Locating a target density among crystals of space group P1 that contain nitrogen

To identify which of 13 crystals of space group P1 that contain nitrogen reaches a density of 3.4 g/cm³, within 0.1 g/cm³, the candidates are calculated in turn with PBEsol in VASP 6.6.1.

The table below gives the mean atomic mass, which is known beforehand for each candidate.

| candidate | mean atomic mass (u) |
|---|---|
| B4AsPN2 | 22.1 |
| Li2SeC2SN2 | 22.1 |
| GaInP2N4O2 | 33.5 |
| Mg5ZnAl4N8 | 22.6 |
| ZrSi2GeN4O2 | 30.8 |
| ScAl3B2N6 | 19.3 |
| Al2Ga3InN6 | 38.5 |
| ScAl6GaN8 | 24.3 |
| YSc2AlN4 | 32.7 |
| YAl2Ga2InN6 | 40.1 |
| YSc2GaN4 | 38.1 |
| Mg4Si2GeSnN8 | 28.5 |
| Mg4Hf2SiGeN8 | 41.7 |

Among crystals of space group P1 that contain nitrogen, a higher density is mostly seen where the mean atomic mass is higher, according to earlier results. This guides the selection.

Al2Ga3InN6 is calculated first and yields 5.5 g/cm³. The result exceeds the target, and a candidate with a lower mean atomic mass is therefore chosen, namely ScAl6GaN8 (24.3 u). It yields 3.7 g/cm³. The value lies above the target. The next candidate, B4AsPN2, has a lower mean atomic mass (22.1 u) and yields 3.6 g/cm³. As the value is too high, ScAl3B2N6 is calculated next, its mean atomic mass being lower at 19.3 u. The result is 3.5 g/cm³. With this result, the search is concluded. This crystal meets the target.